**Screening crystals of space group R-3m by effective electron mass**

Using PBEsol in VASP 6.6.1, we search 11 crystals of space group R-3m for one with an effective electron mass of 0.322 mₑ, allowing a deviation of 0.040 mₑ. Candidates are calculated one at a time. We start from the band gap of each candidate, which earlier calculations have already provided:

```
candidate   band gap (eV)
KN3                  4.32
InOF                 1.35
AgHF2                1.41
LaSb5O12             3.17
Na4HgSb2             0.65
Cs2MgS2O6            4.80
BaSrMn2F12           2.23
KBiS2                1.40
Zn2AlIn3O8           1.62
Mg2Al3GaO8           4.41
Mg8TeSe4S3           1.34
```

In earlier results for crystals of space group R-3m, the band gap and the effective electron mass mostly rise together, so a larger band gap points to a larger effective electron mass. This guides the choice.

A first calculation for AgHF2 gives 0.552 mₑ.

Since the result is above the target, we look for a smaller band gap. Mg8TeSe4S3, at 1.34 eV, gives 0.285 mₑ.

This result meets the tolerance, so this crystal is the one we wanted.